We search 16 crystals that contain cobalt for a volume per atom of 14.77 Å³, allowing 0.30 Å³. One candidate at a time is calculated with r2SCAN in VASP.

The table below lists the mean atomic mass of every candidate, known beforehand.

```
candidate	structure	mean atomic mass (u)
Fe3CoNi5Pt3	Pmm2	92.1
Co2Si	P6_3/mmc	48.7
CoNi2RhRu	Cm	76.1
LaCo2C2	I4/mmm	56.2
Co2NiPtGe4	Pm	82.8
CoNi4Pd2Pt	P4mm	87.7
ZrTiCo2Sb2	P-4m2	83.4
TiAlCoPt	Pmmm	82.2
CoPd2W2Si4	P3m1	83.5
CoNi3SiGe	P3m1	56.0
Co2P	antifluorite	49.6
CoSnPb	Ima2	128.3
NbCo	CsCl type	75.9
ScCo3B2	P6/mmm	40.6
MnCoAuGe	F-43m	95.9
Fe2Co2Ni	R3m	57.6
```

The choice of candidate rests on a trend from earlier results for crystals that contain cobalt. Those with a higher mean atomic mass mostly show a larger volume per atom.

The first candidate is Co2P, with a volume per atom of 11.09 Å³. Below the target: the next choice is TiAlCoPt, with a higher mean atomic mass of 82.2 u, giving 13.68 Å³. A straight line through the last two points reaches the target at a mean atomic mass near 95.9 u. Closest among the rest is MnCoAuGe, with 95.9 u, giving 14.97 Å³. This crystal is the one sought, and the search ends.